Screening crystals that contain copper by formation energy

I searched 14 crystals that contain copper for a formation energy of −0.32 eV/atom, allowing 0.03 eV/atom either way, calculating one candidate at a time with PBE in SIESTA. The table below gives the known mean atomic mass of every candidate.

```
candidate,structure,mean atomic mass (u)
CuPtGe2,Pnnm,101
Al2CuPtRu2,P4mm,86
Cu3Ag3Sn2,Pm,94
Cu2PtRh,P3m1,106
NaCu4Sb2,R-3m,74
SrMgCuAs2,P3m1,65
CuAu2Br2Cl,P3m1,109
Cu2BrF,Pmmn,56
CaCuH3,cubic perovskite,21
Cu6AsP,P4/mmm,61
BaNiCuAs2,I-4m2,82
Cu3Pt2,P6_3/mmc,116
LaCuAg,P-6m2,103
TaCu,R-3m,122
```

In my earlier results for crystals that contain copper, those with a higher mean atomic mass mostly also have a higher formation energy. I used this to guide the choice, but only within crystals that contain copper.

I calculated BaNiCuAs2 first. The result was −0.58 eV/atom. To bring the value up, I turned to a crystal with a higher mean atomic mass. That was Cu2PtRh, at 106 u, which gave 0.03 eV/atom. From a linear estimate through the last two results, the target lies near a mean atomic mass of 92 u. The closest remaining candidate is Cu3Ag3Sn2, at 94 u. It gave 0.07 eV/atom. Cu3Ag3Sn2 did not follow the rule of thumb: its result moved away from the target. So the mean atomic mass is only part of the picture, and the search continued. To bring the value down, I turned to a crystal with a lower mean atomic mass. That was Al2CuPtRu2, at 86 u, which gave −0.34 eV/atom. The value is close enough to −0.32 eV/atom, so this crystal is the one I wanted, found after four runs.